PBE calculations in SIESTA are used to identify, among 12 crystals that contain selenium, a crystal whose minimum direct gap equals 1.48 eV within 0.07 eV. One candidate is calculated at a time. Structural relaxation was performed separately, using PBEsol, before the properties were computed.

Known values of the mean atomic mass are given for all candidates in the following table.

| candidate | structure | mean atomic mass (u) |
|---|---|---|
| MgAl2Se2S2 | I4_1md | 42.90 |
| Ga2Se3 | Cc | 75.27 |
| ZrHf3Se8 | P-42m | 104.87 |
| RbK3Na4Se4 | P-43m | 50.88 |
| Zn2SeS | Cm | 60.45 |
| ZnCd4HgTe4Se2 | P3m1 | 115.33 |
| GaAgSe2 | I-42d | 83.88 |
| LaAgW2Se8 | I-4 | 103.85 |
| Ta3NbSe16I2 | F222 | 97.87 |
| Ge4SnTe4Se | R3m | 99.86 |
| CdSnSeS | R3m | 85.54 |
| Ca4Sb2Se | P-6m2 | 68.97 |

Earlier results for crystals that contain selenium show that a higher mean atomic mass mostly goes with a smaller minimum direct gap, and this trend is used to guide the choice of candidates.

The search begins with ZnCd4HgTe4Se2, for which a minimum direct gap of 0.17 eV is calculated.

A lower mean atomic mass is sought next because the value is too low, and Ga2Se3, with a mean atomic mass of 75.27 u, gives 1.15 eV.

The target is estimated at a mean atomic mass of about 61.78 u by a straight line through the last two points, and Zn2SeS, with 60.45 u, is the closest remaining choice. It gives 1.96 eV.

A straight line through the last two results places the target at a mean atomic mass of about 69.23 u. Of the remaining candidates, Ca4Sb2Se (68.97 u) lies closest and gives 1.49 eV.

The target of 1.48 eV is thus met by this crystal, and no further candidates were examined.